It was to be determined at which pressure the lattice parameter a of FeBiS3 (R3m) comes to 6.42 Å within 0.01 Å. Calculations were performed with VASP at the PBEsol level. For this search, computations are limited to the settings 0, 2, 4 and 8 GPa.

At 0 GPa, a value of 6.48 Å was obtained in the first run. So far the result is too high. It is known that pressure usually shortens the lattice parameters. Accordingly, 2 GPa is chosen as the next setting, and 6.42 Å is obtained. The target of 6.42 Å is thus met within the tolerance, and the search is ended after two runs.